### Screening crystals of three elements for a prescribed mean nearest-neighbour distance

A crystal with a mean nearest-neighbour distance of 2.166 Å within 0.030 Å is sought among 13 crystals of three elements. The calculations, performed one candidate at a time, employ PBEsol in VASP. The candidates and their known mean atomic mass are listed as follows.

```
candidate,structure,mean atomic mass (u)
CaVO3,Cmcm,27.80
TiAl2Ru,F-43m,50.73
V2SiC,R-3m,35.49
CdSnF6,R-3,43.14
GaSb2P3,Imm2,67.69
CaGeN2,R-3m,35.18
CsScCl3,cubic perovskite,56.84
Li2AlPd,F-43m,36.82
MgAlMo4,C2/m,72.51
Mg2SeS,P4/nmm,39.91
Ge2Bi2O7,Fd-3m,61.38
CuAuSn2,P-6m2,124.48
GdGa3O6,C2/m,46.24
```

The choice of the next candidate is informed by earlier results for crystals of three elements, in which the mean nearest-neighbour distance tends to be larger where the mean atomic mass is higher.

The search starts with Li2AlPd, which gives 2.614 Å.

The value lies above the target. The next candidate, CaVO3, has a lower mean atomic mass of 27.80 u and gives 1.885 Å.

A linear estimate from the two most recent results suggests a mean atomic mass of approximately 31.28 u. The nearest remaining candidate is CaGeN2, with 35.18 u, which yields 1.879 Å.

The result for CaGeN2 moved away from the target, contrary to the rule of thumb, indicating that the mean atomic mass is not the only factor. The search continues. With the result too low, V2SiC is selected for its higher mean atomic mass (35.49 u). Its calculated value is 2.154 Å.

Its result meets the target of 2.166 Å, so this is the crystal that was looked for.